Setting the lattice parameter b of Ga2In2AsP3 (Pmm2) by means of share of As replaced by Sb

The task is to find the share of As replaced by Sb at which the lattice parameter b of Ga2In2AsP3 (Pmm2) reaches 8.139 Å, within 0.010 Å. Calculations with PBEsol in VASP answer this. Calculations are available only at 0, 33.3, 66.7 and 100 %.

At 66.7 %, the first run gives 8.197 Å.
This is above the target. A second point is needed to see the trend. At 100 % the value is 8.265 Å.
A straight line through the last two runs reaches the target at about 38 %. The nearest available setting is 33.3 %. It gives 8.135 Å.
This is within the tolerance. The search ends here.